**Searching crystals that contain tantalum for a target density of states near the Fermi level**

Among 8 crystals that contain tantalum, the crystal with a density of states near the Fermi level of 0.7 states/eV per atom, within 0.1 states/eV per atom, was searched for by calculating candidates individually with PBE in SIESTA 5.4.2. Structural relaxation had been performed separately, using PBEsol, before the properties were calculated.

The mean atomic mass of every candidate is known in advance and is given in the following table.

```json
[
  {"candidate": "TaSiC2", "structure": "R3m", "mean atomic mass (u)": 58},
  {"candidate": "TaVBe2C2", "structure": "P-6m2", "mean atomic mass (u)": 46},
  {"candidate": "TiTaAlC", "structure": "P-3m1", "mean atomic mass (u)": 67},
  {"candidate": "ScTaP2", "structure": "P6_3/mmc", "mean atomic mass (u)": 72},
  {"candidate": "TaAlCo2", "structure": "P4/mmm", "mean atomic mass (u)": 81},
  {"candidate": "HfTa", "structure": "R-3m", "mean atomic mass (u)": 180},
  {"candidate": "TiTaAl6", "structure": "C2/m", "mean atomic mass (u)": 49},
  {"candidate": "TaCo6W", "structure": "P-6m2", "mean atomic mass (u)": 90}
]
```

In previous work on crystals that contain tantalum, crystals with a higher mean atomic mass were found for the most part to have a higher density of states near the Fermi level. This observation informed the order in which candidates were examined.

We began with TiTaAl6, for which the density of states near the Fermi level was calculated to be 0.3 states/eV per atom. Since the value was too low, TaAlCo2 was calculated next, its mean atomic mass of 81 u being higher. The result was 0.7 states/eV per atom. TaAlCo2, at 0.7 states/eV per atom, fulfils the criterion, and the search concluded after two runs.